Finding the pressure that gives FeW (Cmmm) a chosen maximum atomic spin moment

The aim is to find the pressure at which FeW (Cmmm) has a maximum atomic spin moment of 1.71 μB, to within 0.01 μB. Each trial setting is calculated with PBEsol using VASP. Runs are available at 0, 5, 10 and 15 GPa and at no other settings.

At 0 GPa, the starting point, the calculation yields 1.90 μB. With the first run at a limit of the range and its value too high, the remaining choices all lie on one side. The run at 5 GPa yields 1.83 μB.

A straight line through the last two runs reaches the target at about 13.6 GPa. The nearest available setting is 15 GPa, which gives 1.71 μB. That is within the tolerance, and the search stops here, after three runs in total.